## Finding the share of S replaced by Cl that gives TaWS4 (sheet) a prescribed density of states near the Fermi level

Calculations with revPBE in GPAW are used to determine the share of S replaced by Cl at which the density of states near the Fermi level of TaWS4 (sheet) equals 0.361 states/eV per atom, within 0.007 states/eV per atom. Before the values were computed, the structures were relaxed with PBE. It is assumed that runs are possible at 0, 4.17, 6.25 and 12.5 % and at no other settings.

A starting value of 0.402 states/eV per atom is obtained at 0 %. At the first setting, which lies at one end of those available, the value is too high. It follows that the next candidate is 4.17 %. This run gives 0.358 states/eV per atom. Since this lies within the tolerance, no further run is needed. If the results are interpolated, exactly 0.361 states/eV per atom is expected at about 3.89 %.